To identify a crystal with a change in volume per atom of -1.019 % (tolerance 0.200 %) among 11 yttrium-doped crystals, candidates were calculated sequentially with PET-OMat-S in UPET 0.3.1. Values of distance to the site's neighbours for each candidate, from earlier calculations, are listed below.

| candidate | crystal structure | defect | mean distance to neighbours (Å) |
|---|---|---|---|
| Zr3GeO8 | I-42m | Y-doped, cell of 24 atoms | 2.338 |
| SrAl4 | I4/mmm | Y-doped, cell of 25 atoms | 3.457 |
| ZrO2 | P4_2/nmc | Y-doped, cell of 24 atoms | 2.281 |
| CaCdF4 | P4/mmm | Y-doped, cell of 24 atoms | 2.287 |
| La2Ti2O7 | Cmc2_1 | Y-doped, cell of 44 atoms | 2.712 |
| Hf3N2O3 | Cmcm | Y-doped, cell of 32 atoms | 2.262 |
| LaCu5 | P6/mmm | Y-doped, cell of 36 atoms | 3.152 |
| SrTiO3 | I4/mcm | Y-doped, cell of 40 atoms | 2.701 |
| Ca2WMoO8 | I-4 | Y-doped, cell of 24 atoms | 2.392 |
| BaSrZrTiO6 | I-4 | Y-doped, cell of 40 atoms | 2.222 |
| Zr2HfTiO8 | C222 | Y-doped, cell of 36 atoms | 2.219 |

Earlier results show that changes in volume per atom of yttrium-doped crystals mostly fall as their distances to the site's neighbours rise. The choice of candidates follows this.

For Y-doped Zr3GeO8, the first candidate, the calculated change in volume per atom is 3.130 %.

Above target. Next is Y-doped LaCu5, with a larger distance to the site's neighbours (3.152 Å). Result: -1.079 %.

This meets the target of -1.019 %, so the search ends with this crystal after two runs.